Screening of crystals of space group Imm2 for a target minimum optical phonon frequency

Among 13 crystals of space group Imm2, a crystal with a minimum optical phonon frequency of 58.27 cm⁻¹ within 5.00 cm⁻¹ is sought. The candidates are calculated one after another with PET-OMat-S in UPET. Values of the bulk modulus are available from earlier calculations for all candidates and are collected in the table below.

```
candidate   bulk modulus (GPa)
Ta3NbN4                 336.99
Ga2InSbAs2               49.41
MgZn4Te4Se               42.27
MgHg2S3                  51.07
Mg2HgTe3                 34.54
Zr2Ti2VN5               241.11
MgHg2Te3                 32.35
In7As2P3N2               65.24
FeCoPd                  103.53
In3AsP2                  54.12
Mn2HgS3                  54.73
NiPdRuSi6               145.08
CoNiRu                  203.78
```

In earlier results for crystals of space group Imm2, crystals with a higher bulk modulus were mostly found to have a higher minimum optical phonon frequency, and this was taken into account in choosing the next candidate. The first candidate is MgHg2Te3, for which a minimum optical phonon frequency of 23.53 cm⁻¹ is obtained. This result is too low, so a crystal with a higher bulk modulus is taken next: FeCoPd, with a bulk modulus of 103.53 GPa. It gives 163.69 cm⁻¹. Linear estimation based on the previous two results points to a bulk modulus of about 49.99 GPa. Accordingly, Ga2InSbAs2, with 49.41 GPa, is calculated next, giving 49.59 cm⁻¹. The last two results, joined by a straight line, indicate a bulk modulus of approximately 53.53 GPa. The candidate closest to this, In3AsP2 (54.12 GPa), gives 57.91 cm⁻¹. The target of 58.27 cm⁻¹ is reached within the tolerance, and the search was completed after four runs with this crystal.